### Progress on a search of crystals of space group P4/mmm by formation energy

Among 8 crystals of space group P4/mmm, we want one with a formation energy of -2.19 eV/atom, accepting a deviation of up to 0.10 eV/atom. The candidates are run one by one with r2SCAN in VASP. For each candidate, the mean nearest-neighbour distance is known from previous calculations, as listed below.

```
candidate      mean nearest-neighbour distance (Å)
BaSr2Ti4PbO12                                 2.13
La2SnPbO6                                     2.26
LiLa2MgAg4                                    3.13
TiPbSeO2                                      2.28
LiLaRu2O6                                     2.08
Cs2LuAuI6                                     3.14
Sr3Hf2TiO9                                    2.16
NbCo2Ru                                       2.62
```

Among crystals of space group P4/mmm, a larger mean nearest-neighbour distance has mostly gone together with a higher formation energy in earlier results. That trend helps decide which candidate to try next.

1. We started with LiLa2MgAg4, which gives -0.22 eV/atom.
2. Too high. We therefore moved to a smaller mean nearest-neighbour distance and took TiPbSeO2, with 2.28 Å. It yields -1.80 eV/atom.
3. That is too high, so the next candidate should have a smaller mean nearest-neighbour distance. We chose Sr3Hf2TiO9, whose mean nearest-neighbour distance is 2.16 Å, and it gives -3.63 eV/atom.
4. A straight line through the last two results puts the target at a mean nearest-neighbour distance of about 2.25 Å. Of the remaining candidates, La2SnPbO6 (2.26 Å) comes nearest, and it gives -2.07 eV/atom.

The search has ended without a match. Taken together, the results so far and the rule that guided the search place the wanted crystal at mean nearest-neighbour distance between 2.16 Å and 2.26 Å, but none of the untried candidates falls in that range. The nearest result came from La2SnPbO6, at -2.07 eV/atom.